Which of 8 crystals with the cubic perovskite structure that contain iodine has a volume per atom of 49.62 Å³, within 0.20 Å³? The volume per atom was calculated for one candidate at a time with SevenNet-0 in SevenNet 0.13.0.

The mean atomic mass is available for all candidates and is tabulated here.

```
candidate  mean atomic mass (u)
CsSnI3                   126.46
TlPbI3                   158.46
RbPbI3                   134.67
CsTlI3                   143.60
KSnI3                    107.70
CsCdI3                   125.20
CsPbI3                   144.16
RbSnI3                   116.98
```

Within crystals with the cubic perovskite structure that contain iodine, the mean atomic mass and the volume per atom have mostly risen together in earlier results, those with a higher mean atomic mass having a larger volume per atom. The next candidate is chosen accordingly. The search begins with RbPbI3, which gives 51.93 Å³. The next candidate is RbSnI3, selected for its lower mean atomic mass of 116.98 u, since the previous value was too high. Its result is 48.70 Å³. The last two results define a straight line. It reaches the target at a mean atomic mass of about 122.02 u. Among those left, CsCdI3 is closest, at 125.20 u, and gives 44.09 Å³. Contrary to the rule of thumb, the result for CsCdI3 moved away from the target, so the mean atomic mass is evidently not the only factor. The search continues. The next candidate is CsSnI3, selected for its higher mean atomic mass of 126.46 u, since the previous value was too low. Its result is 49.51 Å³. This is the crystal that was looked for, and the search concludes after four runs.